Locating a prescribed band gap among films that contain gallium

The task is to identify, among 12 films that contain gallium, one with a band gap of 0.948 eV within 0.050 eV. Calculations with PBEsol in the unnamed plane-wave code are carried out for one candidate at a time. For each candidate, the mean nearest-neighbour distance has been determined in earlier calculations. These values are as follows.

| candidate | crystal structure | film | mean nearest-neighbour distance (Å) |
|---|---|---|---|
| AlGa3PN3(010) | Cm | 8.3 Å | 1.94 |
| Zr2Ga(101) | I4/mcm | 4.2 Å | 2.79 |
| AlGa4As3P2(100) | I-4m2 | 5.9 Å | 2.39 |
| ScGaO3(11-20) | R3c | 5.2 Å | 1.93 |
| GaPt(110) | P2_13 | 6.9 Å | 2.49 |
| Ga2InP3(10-10) | P6_3mc | 10.2 Å | 2.37 |
| GaCuSe2(110) | I-42d | 9.8 Å | 2.36 |
| AlGa3P2N2(010) | Cm | 8.8 Å | 2.01 |
| Ga10Hg5Se6S4(010) | – | 9 Å, S at the surface | 2.48 |
| Al2Ga3Sb4As(100) | Imm2 | 6.4 Å | 2.59 |
| Ga3As2P(11-20) | P3m1 | 5.9 Å | 2.39 |
| ZnGa2Ni(10-10) | P-3m1 | 16.7 Å | 2.37 |

The choice among the candidates draws on earlier results for films that contain gallium, in which those with a larger mean nearest-neighbour distance mostly have a smaller band gap. The search started from Ga3As2P(11-20), for which the calculated band gap is 0.201 eV. Since the value falls short of the target, the next candidate was chosen with a smaller mean nearest-neighbour distance. This is AlGa3P2N2(010), at 2.01 Å, and the result was 1.280 eV. The last result is too high, so a crystal with a larger mean nearest-neighbour distance was taken next: GaCuSe2(110), with a mean nearest-neighbour distance of 2.36 Å. It gave 1.048 eV. The result lies above the target. Accordingly, Ga2InP3(10-10) was selected, whose mean nearest-neighbour distance of 2.37 Å is larger. Its calculation yielded 0.997 eV. This crystal is therefore the one sought, and the search is concluded after four runs.